For SrO (rock salt), the share of O replaced by Se giving a mean nearest-neighbour distance of 3.019 Å, with a tolerance of 0.030 Å, was searched for. The calculations were carried out at the WC level using Quantum ESPRESSO 7.5. Only the settings 0, 25, 50, 75 and 100 % can be used for the runs.

The first run, at 100 %, gave 3.099 Å.

A value above the target was obtained in the first run, which used a setting at one end of the range. The search is therefore continued on the one remaining side, with 50 %. The result is 2.892 Å.

The last two results, joined by a straight line, place the target at about 81 %. At 75 %, the nearest setting available, 3.007 Å was obtained.

The target of 3.019 Å is thus met within the tolerance, and the search is ended after three runs.